The question is at which thickness of a film with (110) faces the mean nearest-neighbour distance of TiN (rock salt) reaches 2.071 Å, to within 0.002 Å. We answer it by calculation with revPBE in SIESTA. The calculations are limited to a fixed set of settings, namely 5.9, 7.4, 8.9 and 10.4 Å, and no values in between are available.

A first run at 5.9 Å yields 2.026 Å. The first run used a setting at one end of the available range, and its value came out too low. Only settings on one side remain, so the next run uses 7.4 Å. It gives 2.038 Å. The last step went the right way but not far enough, so we go on to 8.9 Å. This gives 2.062 Å. That moved toward the target without reaching it. The next run is further on, at 10.4 Å, and gives 2.071 Å. That meets the tolerance, and we can stop after four runs.